Finding the strain along [001] under uniaxial stress at which PbSe (rock salt) has a desired density

To establish the strain along [001] under uniaxial stress at which the density of PbSe (rock salt) equaled 7.85 g/cm³ to within 0.01 g/cm³, a series of r2SCAN calculations was run in GPAW 26.7.0. Only the settings 0, +1.2, +2.4 and +3.6 % were available for the calculations.

The first run, at 0 %, gave 8.09 g/cm³. It is known that stretching a crystal usually lowers its density. As the current value was too high, +1.2 % was tried next and yielded 8.01 g/cm³. Drawing a straight line through the last two points gave an estimate of about +3.6 %. The nearest available setting was +3.6 %, which gave 7.86 g/cm³. With this value within the tolerance, the search ended.